Goal: find the biaxial strain in its plane at which MoTeSe (single layer) has a film height of 4.144 Å, within 0.006 Å. We use RPBE calculations in VASP 6.6.1. Values are available at 0, +1.5, +3 and +4.5 %. Other settings have no entries.

We start at 0 %. This gives 4.180 Å. The first run used a setting at one end of the range. Its result was too high. Only settings on one side are left. The next run uses +1.5 % and gives 4.141 Å. The target is met within the tolerance. The search ends after two runs. The runs can be interpolated. This puts exactly 4.144 Å at about +1.38 %.